This entry seeks, among 10 crystals that contain ruthenium, one with an elastic constant C12 of 143.52 GPa, within 3.00 GPa. The elastic constant C12 is calculated for one candidate at a time with MACE-MPA-0 in MACE.

From earlier calculations, the formation energy of every candidate is already known:

| candidate | structure | formation energy (eV/atom) |
|---|---|---|
| AlCoRu | I4mm | -0.2754 |
| TiTaNbRu9 | P4mm | -0.1639 |
| CoRu2Sn | Heusler | 0.1176 |
| HfRuPb2O6 | Fm-3m | -1.9119 |
| Co2PdRu2Si10 | R3m | -0.3370 |
| Al4NiPtRu2 | P4/mmm | -0.7987 |
| Ti3Ta2CuRu4 | P4mm | -0.4669 |
| Ni3RuSi8 | R-3m | -0.3548 |
| CdAu2Ru2Ge | P-6m2 | 0.2711 |
| CoPdRu2Si8 | R3m | -0.3030 |

Earlier results for crystals that contain ruthenium show that those with a higher formation energy mostly have a higher elastic constant C12. This guides the choice among the candidates. TiTaNbRu9 comes first. Its elastic constant C12 is 202.11 GPa. Since the result exceeds the target, Al4NiPtRu2 follows, its formation energy being lower at -0.7987 eV/atom. The result is 144.07 GPa. Here the crystal that was looked for is found, and no further candidates are needed.